Identifying a crystal with the required maximum zone-centre phonon frequency without LO shift among crystals of space group C2/m

Among 12 crystals of space group C2/m, which one has a maximum zone-centre phonon frequency without LO shift of 317 cm⁻¹, to within 20 cm⁻¹? Candidates are calculated one after the other with SevenNet-l3i5+D3(BJ) in SevenNet.

The bulk modulus of each candidate is known from earlier calculations and is listed below.

| candidate | bulk modulus (GPa) |
|---|---|
| Al4GeO8 | 172.8 |
| Hf2SnS6 | 43.1 |
| ScAlCu2O4 | 155.7 |
| YSc4N5 | 192.8 |
| ZrHf2S6 | 44.5 |
| Na2HfZnO4 | 111.8 |
| Mg2In2O5 | 120.5 |
| NaLiAl2O4 | 145.8 |
| CaMgH4O4 | 54.0 |
| ScInN2 | 191.6 |
| Cd3Bi2S2Cl8 | 31.7 |
| Sb2Te2Se | 31.8 |

Previous calculations on crystals of space group C2/m show a tendency for the maximum zone-centre phonon frequency without LO shift to be higher when the bulk modulus is higher. This tendency informs the choice of the next candidate.

Mg2In2O5 is taken as the first candidate. The calculated maximum zone-centre phonon frequency without LO shift is 669 cm⁻¹. This is too high, so a crystal with a lower bulk modulus is chosen next: Na2HfZnO4, with a bulk modulus of 111.8 GPa. It gives 602 cm⁻¹. Being above the target, this result points to a crystal with a lower bulk modulus. ZrHf2S6, whose bulk modulus is 44.5 GPa, gives 339 cm⁻¹. On a linear estimate from the last two results, the target corresponds to a bulk modulus of about 38.9 GPa. The candidate nearest to this is Hf2SnS6, at 43.1 GPa, and the calculation gives 331 cm⁻¹. The value agrees with the target of 317 cm⁻¹ within the tolerance, so this crystal is the one being looked for.